### ZrHfO4 (Pc): the biaxial strain in the (001) plane required for a prescribed mean nearest-neighbour distance

The aim was to find the biaxial strain in the (001) plane that brings the mean nearest-neighbour distance of ZrHfO4 (Pc) to 2.079 Å, within a tolerance of 0.001 Å, on the basis of PET-OMat-S+D3(BJ) calculations carried out in UPET 0.3.1. Runs can be carried out only at -1, -0.5, 0, +0.5 and +1 %, with no intermediate settings.

A first calculation at 0 % gives a value of 2.069 Å.

So far the value is too low. It is known that stretching a crystal usually moves its atoms apart, and the search therefore continues with +1 %, for which we obtain 2.079 Å. The result lies close enough to 2.079 Å to fall within the tolerance, and no further runs are needed.